We calculate the density of 13 crystals of space group Pm one by one with rev-vdW-DF2 in VASP 6.6.1 until one lands within 0.1 g/cm³ of 6.3 g/cm³.

Below, the table shows the mean atomic mass already available for all candidates.

```
candidate    mean atomic mass (u)
BaPb3O4                    102.87
ZrHfTeSeS2                  90.07
Ti2Sn2Se3S5                 60.86
Ge8TeSe5S2                  72.98
Ge3SnTe4                   105.88
CuGeSeS                     61.80
Mo4Te4SeS3                  89.11
Zn3SnTe2Se2                 91.00
NbW3Se3S5                   86.80
Mo4Te3Se3S2                 88.97
Ge3SnTeSe3                  87.64
Ge2Sb4Te7Se                114.61
Ti4Te6SeS                   89.01
```

Within crystals of space group Pm, a higher mean atomic mass mostly means a higher density, as earlier results show. This trend steers the selection. The search begins with Ge8TeSe5S2. Its density comes out at 5.1 g/cm³. Too low. The next choice is ZrHfTeSeS2, with a higher mean atomic mass of 90.07 u, and it returns 6.0 g/cm³. The straight line through the two latest results hits the target near a mean atomic mass of 95.77 u. Zn3SnTe2Se2, at 91.00 u, is the nearest remaining choice and returns 6.3 g/cm³. This crystal meets the target of 6.3 g/cm³, so the search ends after three runs.